On the choice of pressure for a given elastic constant C13 of Al2Cu (I4/mcm)

Calculations with PET-OMAD-S, performed in UPET, are used to determine the pressure at which the elastic constant C13 of Al2Cu (I4/mcm) equals 87.2 GPa to within 1.0 GPa. Within this study, a crystal can be evaluated at 0, 1.5, 3 and 6 GPa only.

The search begins at 6 GPa, where the result is 98.0 GPa. The initial calculation was made at an extreme setting and produced a value above the target. This leaves only settings on one side, and the search proceeds to 1.5 GPa, for which the result is 81.6 GPa. A linear estimate from the last two runs places the target near 3.0 GPa. The closest setting available is 3 GPa, which yields 87.1 GPa. This value satisfies the tolerance, and the search therefore ends.